For CO2 (P6_222), the pressure is sought at which the minimum direct gap equals 6.49 eV to within 0.01 eV. The runs use AM05 in VASP. Calculations can be done at 0, 3, 6, 9 and 12 GPa and at no other setting.

A first calculation at 3 GPa yields 6.40 eV. The value is too low. Since a single run does not show the direction, a second one follows at 9 GPa and gives 6.53 eV. A straight line through the two latest results crosses the target near 7.2 GPa. The closest available setting is 6 GPa, and it yields 6.49 eV. This is within the tolerance, and the search ends.